### Exercise: choosing among crystals of space group I-4 by maximum zone-centre phonon frequency without LO shift

Find, among 12 crystals of space group I-4, one with a maximum zone-centre phonon frequency without LO shift of 734.5 cm⁻¹ within 30.0 cm⁻¹. Each candidate is calculated in turn with SevenNet-0 in SevenNet. The table below lists the mean atomic mass of each candidate, known in advance.

| candidate | mean atomic mass (u) |
|---|---|
| YV2AlO8 | 28.81 |
| YV2InO8 | 36.13 |
| NiCu2PbS4 | 65.15 |
| ZnAgPO4 | 38.32 |
| YV2GaO8 | 32.38 |
| Hf2SiGeO8 | 48.81 |
| SiGeSn2O8 | 38.84 |
| BaCaTiSnO6 | 44.00 |
| AlIn4As5 | 86.09 |
| Li2ZnSnS4 | 40.78 |
| BiAsO4 | 57.98 |
| TiSiO4 | 23.32 |

Earlier results for crystals of space group I-4 show mean atomic mass and maximum zone-centre phonon frequency without LO shift mostly moving in opposite directions: a higher mean atomic mass, a lower maximum zone-centre phonon frequency without LO shift. The next candidate is chosen accordingly.

Calculating YV2AlO8 first yields a maximum zone-centre phonon frequency without LO shift of 812.9 cm⁻¹. The result is above the target, so we move to a higher mean atomic mass and take YV2InO8, at 36.13 u. Result: 774.2 cm⁻¹. The last two results, on a straight line, meet the target at a mean atomic mass of about 43.64 u. Nearest among those left: BaCaTiSnO6, 44.00 u, giving 747.0 cm⁻¹. Its value matches 734.5 cm⁻¹ within the tolerance, so this is the crystal looked for.